## Searching films that contain arsenic for a given ionisation energy

The question is which of 15 films that contain arsenic has an ionisation energy of 5.71 eV, within 0.04 eV. I calculated the ionisation energy with HSE06 in VASP 6.6.1, one candidate at a time. For the geometries, I used structures that had already been relaxed with PBE, a different method.

For each candidate, the band gap is already available from earlier calculations:

\begin{tabular}{lrrr}
\hline
candidate & crystal structure & film & band gap (eV) \\
\hline
GaIn2Sb2As(11-20) & P3m1 & 6.7 Å & 0.879 \\
Al4Sb2AsP(11-20) & R3m & 10.5 Å & 1.157 \\
Al5As4P(11-20) & R3m & 8.0 Å & 1.884 \\
Ga3SbAs2(100) & I-4m2 & 8.4 Å & 1.350 \\
Al2SbAs(11-20) & R3m & 12.7 Å & 1.355 \\
AlAs(11-20) & wurtzite & 8.1 Å & 2.416 \\
BaCd2As2(10-11) & P-3m1 & 7.1 Å & 1.388 \\
Al5AsP4(100) & I-4 & 13.2 Å & 1.039 \\
AlIn4As5(010) & Cm & 8.6 Å & 1.609 \\
Al3SbAsP(010) & Imm2 & 8.2 Å & 1.411 \\
AlBSbAs(11-20) & R3m & 3.9 Å & 1.960 \\
Al2Ga2InAs5(010) & Cm & 4.1 Å & 2.393 \\
Ga2In2SbAsN2(11-20) & – & 7 Å, Sb at the surface & 0.460 \\
Al3As2P(11-20) & P3m1 & 6.0 Å & 0.994 \\
AlGa2Sb2As(010) & Imm2 & 4.3 Å & 1.759 \\
\hline
\end{tabular}

Looking at earlier results for films that contain arsenic, those with a larger band gap tend to have a higher ionisation energy. I used that to pick candidates.

The first candidate is Al4Sb2AsP(11-20), and its ionisation energy comes out at 5.41 eV.

That's too low, so next is a crystal with a larger band gap: Al3SbAsP(010), at 1.411 eV. It gives 5.41 eV.

The value falls short, so the search moves to a larger band gap. AlGa2Sb2As(010), with 1.759 eV, comes out at 5.36 eV.

AlGa2Sb2As(010) went in the opposite direction to what the band gap suggested, so the band gap is only a rough guide. Since the result is below the target, I picked a crystal with a larger band gap, AlBSbAs(11-20) with 1.960 eV, and got 5.71 eV.

This crystal fits 5.71 eV, which means the search is over after four runs.